The aim is to find which of 8 crystals with the rock-salt structure has a transverse speed of sound of 4.5 km/s, within 0.1 km/s, calculating one candidate at a time with rVV10 in the unnamed code.

Each candidate's volume per atom, taken from earlier calculations, appears in the following table.

| candidate | volume per atom (Å³) |
|---|---|
| CdTe | 29.2 |
| ZrN | 12.4 |
| ThN | 17.7 |
| ThC | 19.6 |
| GeSe | 23.6 |
| GeTe | 28.3 |
| GeS | 20.9 |
| TiN | 9.8 |

Guiding the choice is a rule from earlier results for crystals with the rock-salt structure: as volume per atom rises, transverse speed of sound mostly falls.

The search begins with GeTe, which gives 2.5 km/s. Too low. Next is ThN, whose volume per atom of 17.7 Å³ is smaller, with a result of 2.8 km/s. The value lies below the target. A candidate with a smaller volume per atom is needed. TiN, at 9.8 Å³, gives 5.8 km/s. Joining the last two results by a straight line gives a volume per atom of about 13.2 Å³. ZrN, with 12.4 Å³, is nearest among those left and yields 4.5 km/s. Here the result is within the tolerance around the target 4.5 km/s, so this is the crystal sought.